The question addressed here is at which strain along [001] under uniaxial stress the mean nearest-neighbour distance of NiPd2IrGe2 (P-4m2) comes to 2.4451 Å within 0.0020 Å. Calculations with PBE in VASP provide the answer. Runs can be carried out at -1.6, -0.8, 0, +0.8 and +1.6 %, and at no other setting.

The search begins at -1.6 %, where the result is 2.4369 Å. Physical reasoning fixes the next step. The present value is too low, and stretching a crystal usually moves its atoms apart, so the search continues with 0 %, giving 2.4545 Å.

A linear estimate from the last two results places the target near -0.85 %. The closest setting available, -0.8 %, yields 2.4456 Å. With the result inside the tolerance, the search is complete after three runs.